A crystal with a band gap of 1.79 eV, within a tolerance of 0.10 eV, is sought among 8 crystals of three elements. Calculations are performed one crystal at a time, with TM in VASP. Prior to these calculations, the structures had been relaxed using r2SCAN+D3(BJ). Known values of the mean atomic mass for all candidates are given in the following table.

| candidate | structure | mean atomic mass (u) |
|---|---|---|
| Sn3TeSe8 | R-3m | 93 |
| Ge3Bi2O9 | P6_3/m | 56 |
| TeH3C4 | P2_1/c | 22 |
| Nb2SO3 | Pm | 44 |
| Hf4Te5S3 | Cm | 121 |
| H3C4S | P2_1/c | 10 |
| Ta3NbSe8 | R3m | 106 |
| CuGeO3 | Pmma | 37 |

The choice of candidates is guided by earlier results for crystals of three elements, in which a higher mean atomic mass mostly goes with a smaller band gap.

A first calculation for Sn3TeSe8 gave a band gap of 0.00 eV. Being below the target, the result points to a lower mean atomic mass. For CuGeO3 (mean atomic mass 37 u), the calculation gave 0.47 eV. To bring the value up, the next pick had a lower mean atomic mass. It was H3C4S, whose mean atomic mass was 10 u, and the result was 2.59 eV. A linear estimate from the last two points places the target near a mean atomic mass of 20 u. The closest remaining candidate is TeH3C4, at 22 u, which yielded 2.01 eV. The range from 22 u to 37 u is indicated for the mean atomic mass of the wanted crystal by the results so far and by the rule used to guide the search. No untried candidate is found in that range, so the search is closed without a result. The closest value obtained was that of TeH3C4, 2.01 eV.